We searched for the biaxial strain in the (0001) plane that gave LiNbO3 (R3c) a minimum direct gap of 5.06 eV, within 0.01 eV. The calculations used HSE06 in Quantum ESPRESSO. The crystal structures had been relaxed with r2SCAN before these calculations. The answer had to come from runs at -2, -1, 0, +1 and +2 %. Those were the only settings allowed.

The search began at 0 %, which gave 5.10 eV. That was too high. One run did not show which way to go, so we tried +2 %. It gave 5.03 eV. The linear estimate from the last two runs was about +1.1 %. The nearest setting we could use was +1 %. There the value was 5.07 eV. The target was 5.06 eV, and this result fell within the tolerance. The search ended.